Using PET-OMat-S+D3(BJ) calculations in UPET 0.3.1, one crystal at a time, we look among 11 crystals that contain indium for a Debye temperature of 793.56 K, within 20.00 K. We begin with the mean atomic mass, already known for each candidate and collected in the table.

| candidate | structure | mean atomic mass (u) |
|---|---|---|
| Hf2InPt2Sb | I-42d | 164.0 |
| ScInN2 | Pmmn | 46.9 |
| Ga3InN4 | P-4m2 | 47.5 |
| Sc2InN3 | I4/mmm | 41.1 |
| Sc4AlInN6 | Cmmm | 33.8 |
| AlInAsN3 | P2_1 | 43.1 |
| GaIn4Sb3As2 | Cm | 104.4 |
| In4CuAgAs2Te4 | C222 | 107.6 |
| Sc4InN5 | I4/m | 36.5 |
| AlGa2In2P5 | R3m | 55.1 |
| In2AgAsTe2 | I-4m2 | 111.3 |

For crystals that contain indium, earlier results indicate that mean atomic mass and Debye temperature mostly run against each other. A higher mean atomic mass tends to mean a smaller value of Debye temperature, and we let this steer the search.

1. For In4CuAgAs2Te4, our first candidate, the result is 185.41 K.
2. We are below the target and therefore move to a lower mean atomic mass. For Sc4AlInN6, at 33.8 u, we find 784.65 K.

This crystal is therefore the one we were looking for.